This section describes how I searched for the pressure at which the lattice parameter c of Ba2MgI2Cl4 (I4/mmm) equals 10.3993 Å within 0.0050 Å, with calculations at the PET-MAD-S 1.6 level in UPET. Only 0, 0.5, 1, 1.5 and 2 GPa can be used as settings.

Starting at 0 GPa, I obtain 10.4260 Å. The value so far is too high. Since pressure usually shortens the lattice parameters, I moved to 1 GPa, which gave 10.3782 Å.

Drawing a straight line through the two most recent results puts the target at roughly 0.56 GPa. The nearest setting I can use is 0.5 GPa. It gives 10.4019 Å. The value is within the tolerance, so the search was complete after three runs.